Using MACE-MPA-0 in MACE 0.3.16, we calculate the mean nearest-neighbour distance of 12 crystals of space group Pmma one by one until one reaches 1.65 Å within 0.04 Å. For every candidate, we know the mean atomic mass in advance, as the table shows.

```
candidate  mean atomic mass (u)
Ca2SO                        32
SiGeO4                       27
VPt                         123
MgCd                         68
CrWO6                        41
FeCoNi2                      58
TiAu                        122
NdAl4Co                      52
Zr3HfSi4                     71
SiGe                         50
ZrSiO4                       31
ZrHfCu2                      99
```

Earlier results for crystals of space group Pmma show that those with a higher mean atomic mass mostly have a larger mean nearest-neighbour distance. This guides the choice of candidates.

For Zr3HfSi4, the first candidate, we obtain a mean nearest-neighbour distance of 2.72 Å. The result exceeds the target. We therefore pick SiGeO4, whose mean atomic mass is lower at 27 u, and obtain 1.65 Å. With this result the search finds its crystal and stops after two runs.